Aim: find the biaxial strain in the (0001) plane at which SrPbF4 (R-3m) has a band gap of 4.614 eV, within 0.008 eV, using PBE in CP2K. The only available settings are -2, -1, 0, +1 and +2 %.

Starting at 0 % gives 4.543 eV. This is below the target. With a single run the direction is unclear, so −2 % is tried next: 4.458 eV.

A straight line through the two latest runs hits the target at about +1.7 %. At +2 %, the nearest available setting, the result is 4.619 eV. The result is within tolerance, which ends the search after three runs.